# Screening films that contain strontium for a target electron affinity

This study searches among 8 films that contain strontium for one with an electron affinity of 1.1 eV, to within 0.1 eV, calculating candidates one by one with PBE in GPAW.

The table below gives the band gap of each candidate, taken from earlier calculations.

```
candidate,crystal structure,film,band gap (eV)
Sr2HfTiO6(100),I4/m,8.5 Å,2.91
SrCaAl4Si4(11-20),–,"8 Å, Sr at the surface",0.34
SrCaH4(100),Pmn2_1,9.3 Å,3.19
BaSrZr2O6(100),I-42m,8.8 Å,3.57
Sr3Ca6BiAs2P3(110),–,"9 Å, As at the surface",0.19
SrMoGeO6(11-20),P312,7.7 Å,1.42
SrI2(100),Pnma,18.9 Å,3.85
BaSrF4(100),Pmn2_1,8.0 Å,5.89
```

Among films that contain strontium, a larger band gap has mostly gone together with a smaller electron affinity in earlier results, and the search uses this as a guide.

We begin with SrMoGeO6(11-20), for which the calculation gives 5.7 eV.

Since the last result is too high, BaSrF4(100) is chosen next for its larger band gap of 5.89 eV. The calculation gives 1.1 eV.

That value is close enough to the target of 1.1 eV, so this crystal is the one sought.